We seek, among 12 crystals that contain cadmium, a crystal with a band gap of 0.247 eV to within 0.060 eV. Each candidate is calculated in turn with PBEsol, using GPAW 26.7.0. Before these calculations were made, the structures had been relaxed with a different method, r2SCAN.

The mean atomic mass is already known for every candidate and is listed in the table below.

```
candidate    structure  mean atomic mass (u)
MgCdHg2Te4        Pmm2                 131.0
Cd4TeSeS2         Amm2                  90.0
Cd2TeSe         P4/nmm                 107.8
CdPbSe2           P3m1                 119.4
CdCO3             R-3c                  34.5
Ga2CdSe4           I-4                  81.1
Cd2Sn3O8          C2/m                  54.5
Be4CdAu3            R3                  92.4
Cd3HgTeSeS2       Amm2                 101.1
Cd3Se2S           C2/m                  87.9
BeCd3S4          I-42m                  59.3
Cd2HgC3N6         C2/m                  45.5
```

Earlier results for crystals that contain cadmium show that those with a higher mean atomic mass mostly have a smaller band gap. This guides the choice among the candidates. We begin with Cd2HgC3N6, for which the calculation gives 1.242 eV. As the last result is too high, we move to Ga2CdSe4, whose mean atomic mass is higher at 81.1 u, and obtain 1.381 eV. That Ga2CdSe4 moves the result away from the target runs against the rule of thumb and indicates that more than the mean atomic mass is involved. The search continues from here. To bring the result down, a crystal with a higher mean atomic mass is chosen, namely MgCdHg2Te4 at 131.0 u, and it yields 0.248 eV. The value lies within the tolerance, so this is the crystal the search was meant to find.